Which of 9 crystals that contain selenium has a minimum direct gap of 1.22 eV, within 0.07 eV? The minimum direct gap is calculated with HSE06@PBE in GPAW 26.7.0, one candidate at a time. All structures used here come from an earlier relaxation with PBE. We already have the mean atomic mass for all candidates, as listed here.

```
candidate,structure,mean atomic mass (u)
ZrHfSe4,P4/nbm,97.60
CdSe,wurtzite,95.69
Ge6Te3Se2S,C2,84.05
Cd3HgSe2S2,Pmm2,94.99
CaZrSeC,P3m1,55.57
Mg2SeS,Pmn2_1,39.91
Zn3SeS2,P3m1,56.54
Zn4SeS3,Cm,54.58
Hf2Pt2SeS7,Cm,87.54
```

Among crystals that contain selenium, a higher mean atomic mass has mostly gone with a smaller minimum direct gap in earlier results. The search uses this to pick candidates. Candidate 1 is Mg2SeS. The calculation gives 3.58 eV. That is above the target, so the next candidate has a higher mean atomic mass: CdSe, at 95.69 u. It gives 1.30 eV. Too high, so a higher mean atomic mass is wanted next. ZrHfSe4, with 97.60 u, gives 1.26 eV. Since this lies within the tolerance, the search ends with this crystal.